This search goes through 14 crystals that contain aluminium one at a time, calculating the minimum direct gap with PBE in VASP, until one reaches 3.19 eV within 0.10 eV. Earlier calculations give the following values of volume per atom for the candidates.

```
candidate	structure	volume per atom (Å³)
ScAl3N4	P-43m	11.6
ScAlInBiO6	R3	13.7
SrHfAl2O6	Imm2	10.6
LaScAl2O6	Imm2	10.5
Al5GaSb2As4	P1	25.7
LuAlBi2O6	R3	16.2
AlH3	R-3c	8.6
Y5Al2N7	R-3m	13.0
Al3InN4	Pm-3m	9.8
AlGa3As2P2	P3m1	22.2
Zn2Al2O5	P6_3/mmc	10.6
AlGaIn2S6	P-6m2	21.4
Al4SbAs2P	Amm2	24.4
Al4GaIn2P7	Imm2	22.3
```

For crystals that contain aluminium, earlier data show a smaller minimum direct gap mostly accompanying a larger volume per atom. That trend informs which candidate comes next. The calculation for Al5GaSb2As4, the first candidate, gives 0.85 eV. As the result is below the target, the next candidate should have a smaller volume per atom. LuAlBi2O6, at 16.2 Å³, comes out at 3.15 eV. This is the crystal we were looking for, so the search stops here.